Finding the isotropic strain that gives RbCl (rock salt) the wanted band gap

We searched for the isotropic strain that brings the band gap of RbCl (rock salt) to 6.17 eV within 0.03 eV, calculating each setting with r2SCAN in the unnamed code. Calculations are available only at -5.71, -0.84, -0.58 and 0 %, so the answer is limited to these settings.

The search began at 0 %, where the value is 5.55 eV. With the first run at an extreme setting giving too low a value, there was only one way to go, and -0.84 % was run next, giving 5.63 eV. The last two runs, joined by a straight line, suggest roughly -6.51 %, and the nearest setting we could use, -5.71 %, yields 6.18 eV. The target, 6.17 eV, is thus reached within the tolerance after three runs, and the search ends.